It is to be determined at which biaxial strain in the (111) plane the in-plane stress of MgAu (CsCl type) is 3.01 GPa, with a tolerance of 0.60 GPa. EAM calculations in LAMMPS are used for this. The choice of setting is confined to -3, -1.5, +1.5 and +3 %, as runs cannot be performed anywhere else.

A first run was made at +3 %, giving 5.41 GPa. With the value so far being too high, the search is moved towards -1.5 %, because more stretching needs more tensile stress. This run gives -3.30 GPa. A straight line through the last two runs reaches the target at about +1.8 %. The nearest available setting, +1.5 %, was run next and gave 2.92 GPa. With 2.92 GPa at +1.5 %, the target is reached within the tolerance after three runs.